Suppose we need the density of Al4C3 (R-3m) to be 3.005 g/cm³, to within 0.007 g/cm³. At which pressure does that happen? Calculations with PBEsol in VASP can tell us. For this question, the allowed settings are 0, 2, 4 and 8 GPa. A run at any other setting is not possible.

Starting at 8 GPa, the result is 3.108 g/cm³. So far the value is too high. Since pressure raises the density, the next setting should lie on the side this points to, so we try 4 GPa. It gives 3.043 g/cm³.

Using a straight line through the two latest results, the estimate is about 1.7 GPa. The closest setting we can use is 2 GPa, and it yields 3.009 g/cm³. This result is close enough to the target of 3.005 g/cm³, and the search stops here after three runs.